Among 11 crystals of space group I-42d, we look for one with a band gap of 2.908 eV, within 0.100 eV. Each candidate is calculated in turn with LDA in FLEUR. Each crystal structure had been relaxed with r2SCAN beforehand. The mean atomic mass of each candidate is already known and listed below.

| candidate | mean atomic mass (u) |
|---|---|
| SiPbP2 | 74.3 |
| GaAlN2 | 31.2 |
| GaAlP2 | 39.7 |
| AlCuTe2 | 86.4 |
| AuBS2 | 68.0 |
| MgSnAs2 | 73.2 |
| In2SbAs | 106.6 |
| GeSe2 | 76.9 |
| ZnSiP2 | 38.9 |
| ZnSiAs2 | 60.8 |
| LiAlS2 | 24.5 |

For crystals of space group I-42d, previous calculations show a trend: as the mean atomic mass rises, the band gap mostly falls. A higher mean atomic mass therefore suggests a smaller band gap. First comes ZnSiAs2, whose band gap is 0.956 eV. The result is below the target. We turn to LiAlS2, whose mean atomic mass is lower at 24.5 u, and obtain 3.361 eV. Based on a straight line through the last two values, the target lies at a mean atomic mass of approximately 31.3 u. The closest candidate not yet calculated is GaAlN2, at 31.2 u, and its result is 2.915 eV. This result lies within the tolerance, which identifies the crystal being searched for.